Which of 9 crystals that contain sulfur has an effective electron mass of 0.743 mₑ, within 0.008 mₑ? The effective electron mass is calculated for one candidate at a time with rev-vdW-DF2 in Quantum ESPRESSO 7.5.

Values of the minimum direct gap are already available for all candidates from earlier calculations and are summarized in the following table.

```
candidate   structure  minimum direct gap (eV)
Ge3TeSeS         P3m1                      0.6
Ge4SnTe2S3        R3m                      0.5
VReW2S8          Imm2                      1.1
Ga4TeSe2S          Cm                      0.8
La2Te2S          R-3m                      1.1
P2S3             Pnma                      0.9
W4Te2Se3S3       P3m1                      0.9
PtSnSe2S2          Cm                      1.0
ZrSn4Se2S8       P3m1                      1.0
```

In crystals that contain sulfur, as earlier results show, those with a larger minimum direct gap mostly also have a larger effective electron mass. The search is directed accordingly.

1. Starting with W4Te2Se3S3, we obtain an effective electron mass of 0.425 mₑ.
2. Since the result is too low, the next candidate should have a larger minimum direct gap. We choose VReW2S8, with 1.1 eV, and obtain 0.746 mₑ.

This crystal matches the target of 0.743 mₑ within the tolerance and is the one that was looked for.